The entropy at 298 K of crystals that contain rhodium and the search for a wanted value

We seek, among 10 crystals that contain rhodium, a crystal with an entropy at 298 K of 29.22 J/(K·mol of atoms) to within 0.40 J/(K·mol of atoms). Each candidate is calculated in turn with PBEsol, using VASP 6.6.1. The mean nearest-neighbour distance of each candidate is already known from earlier calculations and is listed in the following table.

```
candidate,mean nearest-neighbour distance (Å)
Rh2O3 (R-3c),2.022
Rh3Ir (Cu3Au type),2.681
Mg2AuRh (P4/mmm),2.745
ScAlRh2 (P4/mmm),2.666
PdRh3 (Cu3Au type),2.689
CaRh2P2 (I4/mmm),2.450
BeAl2Rh3 (P-3m1),2.489
SrRh2P2 (I4/mmm),2.514
KRh2P2 (I4/mmm),2.530
BaRh2P2 (I4/mmm),2.535
```

Previous calculations on crystals that contain rhodium indicate that the entropy at 298 K is mostly higher where the mean nearest-neighbour distance is larger. This relation, limited to crystals that contain rhodium, is used to choose the next candidate. Taking Rh3Ir as the first candidate, we obtain an entropy at 298 K of 31.75 J/(K·mol of atoms). Being too high, this points towards a smaller mean nearest-neighbour distance. The candidate BaRh2P2, with a mean nearest-neighbour distance of 2.535 Å, gives 31.56 J/(K·mol of atoms). The value is above the target, and the next candidate is therefore CaRh2P2, whose mean nearest-neighbour distance of 2.450 Å is smaller. Its result is 27.25 J/(K·mol of atoms). A straight line through the last two results puts the target at a mean nearest-neighbour distance of about 2.489 Å. Of the candidates left, BeAl2Rh3 comes nearest, with 2.489 Å, and it gives 23.60 J/(K·mol of atoms). Contrary to the rule of thumb, BeAl2Rh3 takes the result further from the target, which shows that the mean nearest-neighbour distance is not the only factor at work. We continue the search all the same. As the last result is too low, we move to KRh2P2, whose mean nearest-neighbour distance is larger at 2.530 Å, and obtain 29.12 J/(K·mol of atoms). That agrees with 29.22 J/(K·mol of atoms) within the tolerance, so this crystal is the one we were looking for.